Here we search for the share of Co replaced by Pt at which the lattice parameter a of Ti3Co3Si2Ge (P-62m) equals 6.2242 Å to within 0.0200 Å, using PBEsol in GPAW. The settings we can compute are limited to 0, 33.3, 66.7 and 100 %.

The starting point is 100 %, with a result of 6.4079 Å.

A first run at the outermost setting gave a value that was too high. The only way to go from there is toward the other end, so we tried 66.7 % next and got 6.2357 Å.

With that, the result is within the tolerance and the search is done.